**Target transverse speed of sound within crystals of three elements**

Among 15 crystals of three elements, one with a transverse speed of sound of 2.51 km/s is sought. The tolerance is 0.10 km/s. Calculations run one by one with SevenNet and SevenNet-l3i5. The mean atomic mass of each candidate is already known. The table lists it.

| candidate | structure | mean atomic mass (u) |
|---|---|---|
| Ni5GeAs | P4/mmm | 63 |
| GaWN2 | P6_3/mmc | 70 |
| YTaO4 | Cmmm | 56 |
| TiWC | P3m1 | 81 |
| YNbO4 | P2/c | 41 |
| HfNbNi2 | P4/mmm | 97 |
| Si2Te3S | C2 | 79 |
| AlInAu | half-Heusler | 113 |
| Cr8B3C | P422 | 38 |
| ScNbO4 | Cmmm | 34 |
| Ga3SbAs2 | P3m1 | 80 |
| MnGa2O4 | spinel | 37 |
| Zn3CuO4 | Pm-3m | 40 |
| AlCu2Ir | Cmmm | 87 |
| YGaO3 | P6_3cm | 41 |

For crystals of three elements, the mean atomic mass and the transverse speed of sound tend to move in opposite directions. A higher mean atomic mass usually means a lower transverse speed of sound. The search uses this pattern.

The calculation for YNbO4 comes first. Its transverse speed of sound is 3.32 km/s.

This is above the target. The next candidate should have a higher mean atomic mass. The choice is Ni5GeAs (63 u), which gives 2.48 km/s.

This result meets the target of 2.51 km/s. The search ends with this crystal.